# Matching a specified band gap among films with (110) faces that contain nitrogen

The question is which of 11 films with (110) faces that contain nitrogen has a band gap equal to 2.494 eV to within 0.100 eV. Candidates are calculated one after another with PBEsol, using VASP 6.6.1.

The mean nearest-neighbour distance of each candidate, known from earlier calculations, is listed below.

| candidate | crystal structure | film | mean nearest-neighbour distance (Å) |
|---|---|---|---|
| Si4PN3O2(110) | – | 9 Å, P at the surface | 1.71 |
| TiN(110) | rock salt | 7.4 Å | 2.01 |
| CeHfN2(110) | – | 7 Å, Ce at the surface | 2.27 |
| Al5B2N7(110) | – | 11 Å, B at the surface | 1.74 |
| Mg2Si3GeN6(110) | – | 10 Å, Ge at the surface | 1.79 |
| TiVCN(110) | P4/mmm | 6.2 Å | 2.02 |
| Hf2CN(110) | P4/mmm | 4.5 Å | 2.20 |
| ZrHf2CN2(110) | I4mm | 9.1 Å | 2.18 |
| AlIn2N3(110) | – | 11 Å, Al at the surface | 2.01 |
| BN(110) | zinc blende | 15.3 Å | 1.54 |
| NaSi2N3(110) | Cmc2_1 | 9.5 Å | 1.81 |

The choice is guided by earlier results for films with (110) faces that contain nitrogen: in these, the band gap is mostly smaller where the mean nearest-neighbour distance is larger.

Run 1, Hf2CN(110): 0.000 eV. Below target. Selecting a smaller mean nearest-neighbour distance: Si4PN3O2(110), mean nearest-neighbour distance 1.71 Å, result 1.910 eV. From a linear estimate, the target corresponds to a mean nearest-neighbour distance near 1.56 Å. BN(110), with 1.54 Å, is the nearest remaining choice and gives 2.430 eV. The search is complete: the crystal sought has been identified after three runs.